This part records a search among 13 crystals of three elements for a volume per atom of 13.7 Å³, within 0.7 Å³. Each candidate was calculated on its own with PBEsol in VASP. For all candidates the mean atomic mass was known beforehand, as listed here.

| candidate | structure | mean atomic mass (u) |
|---|---|---|
| ErRh3C | Pm-3m | 97.60 |
| Hf3SnS8 | P2 | 75.89 |
| SiPbBi2 | R3m | 163.31 |
| HfTiN2 | P3m1 | 63.59 |
| ZrTiS4 | I-4m2 | 44.56 |
| SrCu7O12 | Im-3 | 36.22 |
| Ni2AuSn | Ama2 | 108.27 |
| Nb8Ag2O21 | C2/m | 41.77 |
| Fe6CuSn4 | R-3m | 79.41 |
| B4AsN3 | P3m1 | 20.02 |
| Fe2SnPb | P-6m2 | 109.40 |
| La2Mg7Cd | C222 | 56.04 |
| LaP3O9 | C222_1 | 28.91 |

In my earlier results for crystals of three elements, those with a higher mean atomic mass mostly also have a larger volume per atom. I used this to guide the choice, but only within crystals of three elements. For the first candidate, SiPbBi2, I obtained 33.8 Å³. Since the result was too high, the next candidate needed a lower mean atomic mass. I chose La2Mg7Cd, with 56.04 u, and got 26.3 Å³. That is too high, so I moved to a crystal with a lower mean atomic mass: B4AsN3, at 20.02 u. It gave 7.5 Å³. The last two results place the target at a mean atomic mass of about 31.90 u on a straight line. Nearest among the remaining crystals is LaP3O9 (28.91 u), which gave 13.9 Å³. This crystal is the one I was looking for, so the search ends here.